The question is simple to state: what biaxial strain in the (0001) plane gives SiGe15 (P3m1) an in-plane stress of 3.0 GPa, to within 0.4 GPa? Calculations with PET-OMAD-S in UPET 0.3.1 provide the answer. I can only run the calculation at the following settings: -2.4, -1.2, +1.2 and +2.4 %.

I begin at +1.2 %, which gives 1.7 GPa. My result is too low at this point. Since more stretching needs more tensile stress, the next setting should be +2.4 %. It gives 3.2 GPa.

That meets the tolerance, and the search is complete. An interpolation between the runs suggests that exactly 3.0 GPa corresponds to about +2.24 %.